At which pressure does the lattice parameter c of La2AlRuO6 (P4/mmm) reach 7.605 Å, within 0.009 Å? Calculations with PBEsol in VASP 6.6.1 answer this. We can run at 0, 4, 8 and 16 GPa and at no other setting.

Starting at 4 GPa, we obtain 7.645 Å. The value so far is too high. Since pressure usually shortens the lattice parameters, the next setting is 16 GPa, which gives 7.520 Å. A linear estimate from the last two runs puts the target at about 7.8 GPa, so we run the closest setting, 8 GPa, and get 7.600 Å. The result is within tolerance, which ends the search after three runs.